# Strain along [010] under uniaxial stress required for a target density in Co7Cu3 (Amm2)

Question: at which strain along [010] under uniaxial stress does the density of Co7Cu3 (Amm2) reach 8.945 g/cm³, within 0.007 g/cm³? The answer is obtained from PET-OMat-S calculations in UPET 0.3.1. Calculations are available only at -2, -1, 0, +1 and +2 %.

At 0 %, the calculation yields 9.010 g/cm³. It is known that stretching a crystal usually lowers its density. As the value so far is too high, the search continued with +1 %. The result was 8.975 g/cm³. By a linear estimate from the two latest runs, the target lies at about +1.9 %. The run is made at +2 %, the nearest possible setting, and gives 8.943 g/cm³. At +2 %, with 8.943 g/cm³, the target of 8.945 g/cm³ is met after three runs.